At which strain along [1-100] under uniaxial stress does the density of Ta2N (P-31m) come to 15.90 g/cm³, within 0.02 g/cm³? This question is answered here with HSE06 calculations in the unnamed plane-wave code. Only the settings -2.4, -1.2, 0, +1.2 and +2.4 % were available for the runs.

Starting at 0 %, the calculation returns 15.77 g/cm³. It is known that stretching a crystal usually lowers its density. As the current value was too low, this pointed towards -2.4 %, and that run returned 15.93 g/cm³.

As the target is somewhere between the results at -2.4 % and 0 %, a run at -1.2 %, between the two, was made next, and the result is 15.85 g/cm³. Neither -2.4 % nor -1.2 % meets the tolerance, although the target of 15.90 g/cm³ lies between their results and the two settings are neighbours. The closest result is 15.93 g/cm³, from -2.4 %. Drawing a straight line between both results gives about -2.0 % for the target.